Among 10 crystals that contain selenium, one with a band gap of 1.386 eV is sought, within 0.060 eV. The candidates are calculated one by one with WC in FLEUR. Geometries were taken from a PBEsol relaxation done beforehand. Each candidate has a known mean atomic mass. These values are listed here.

```
candidate	mean atomic mass (u)
ZnCu2GeSe4 (I-42m)	73
ZnSe (zinc blende)	72
MgZnSe2 (P3m1)	62
Sn2SeS (Pmm2)	87
Gd2SeO2 (P-3m1)	85
Mg3CdTe2SeS (Pmm2)	69
KTiSe2 (R3m)	61
Mg2Cd2Te2SeS (Pmm2)	80
K4TeSe (P4/mmm)	60
SnPb3Te3Se (P4/mmm)	150
```

For crystals that contain selenium, earlier data link mean atomic mass and band gap in opposite directions. A higher mean atomic mass mostly comes with a smaller band gap. The search follows this link. For ZnSe, the first candidate, the band gap is 1.207 eV. The last result is too low. A lower mean atomic mass should help, so Mg3CdTe2SeS (69 u) is calculated. It gives 1.389 eV. This crystal is the one that was searched for.